Finding the biaxial strain in the (001) plane that gives Ga3AlN4 (P-43m) a wanted strain normal to the plane

Using PET-OMat-S in UPET 0.3.1, the strain normal to the plane of Ga3AlN4 (P-43m) is calculated at several values of the biaxial strain in the (001) plane until it comes to −1.610 %, within 0.200 %. The calculations are limited to -2, -1, +1 and +2 %, and no other settings are possible.

Run 1 is at +1 %. It gives −0.988 %. Current value: too high. Because a crystal that is stretched in a plane usually gets thinner across it, the search moves toward +2 %. Result: −1.978 %. Since +1 % and +2 % are adjacent settings and the target −1.610 % lies between their results, the search cannot go further. Neither result is within the tolerance. The closer is +2 %, giving −1.978 %. A linear estimate between the two places the target at roughly +1.6 %.